Question: at which strain along [001] under uniaxial stress does the mean nearest-neighbour distance of Ca3Mn2O7 (Cmc2_1) come to 2.0255 Å, within 0.0005 Å? I answer it with PET-OMat-S calculations in UPET. The available settings are -1.5, 0, +1.5 and +3 %, and nothing in between.

I start at −1.5 %. It gives 2.0184 Å. I need to correct a value that is too low. Given that stretching a crystal usually moves its atoms apart, the setting to try is +1.5 %. It yields 2.0252 Å. This result is within the tolerance, so no further runs are needed.